**On the pressure required for a chosen lattice parameter c in TiTaNb2N4 (P4/mmm)**

The aim is to find the pressure at which TiTaNb2N4 (P4/mmm) has a lattice parameter c of 8.656 Å, to within 0.003 Å. Each run uses PBEsol in VASP. No setting other than 0, 1.5, 3, 4.5 and 6 GPa is available for a run.

The first run, at 6 GPa, gives 8.606 Å. It is established that pressure usually shortens the lattice parameters. With the value so far too low, the search continues at 3 GPa. The result is 8.631 Å.

A straight line through the last two runs reaches the target at about 0.0 GPa. The nearest available setting is 0 GPa, which gives 8.656 Å. This meets the tolerance. The search is complete.

The table gives every run in order of execution.

| pressure (GPa) | c (Å) |
|---|---|
| 6 | 8.606 |
| 3 | 8.631 |
| 0 | 8.656 |